## Which biaxial strain in the (111) plane gives the target mean nearest-neighbour distance for Ni3Ge (Cu3Au type)

I searched for the biaxial strain in the (111) plane that gave Ni3Ge (Cu3Au type) a mean nearest-neighbour distance of 2.427 Å within 0.006 Å, calculating each setting with r2SCAN in the unnamed plane-wave code. The calculations could only be run at -4.5, -3, -1.5 and 0 %.

I started at 0 %, which gave 2.498 Å. Since stretching a crystal usually moves its atoms apart and the current value was too high, the next run went to −1.5 %. That run gave 2.460 Å. The last two runs, joined by a straight line, pointed to about −2.8 %. The closest setting I could use was −3 %, and it gave 2.423 Å. The result was within the tolerance, which ended the search after three runs.